**Search over share of Co replaced by Ir for a specified density of AlCo (CsCl type)**

At what share of Co replaced by Ir does AlCo (CsCl type) have a density of 11.82 g/cm³, within 0.40 g/cm³? This is determined by calculation, using LDA in Quantum ESPRESSO 7.5. Calculations can only be run at the following settings: 0, 33.3, 66.7 and 100 %.

We began at 0 %, which gives 6.55 g/cm³.
Starting from an extreme setting produced a value that is too low, so every remaining candidate lies on the opposite side. Running 33.3 % next yields 9.21 g/cm³.
Drawing a straight line through the two most recent results puts the target near 66 %. At 66.7 %, the closest available setting, the result is 11.62 g/cm³.
That lies within tolerance, and no further runs are needed.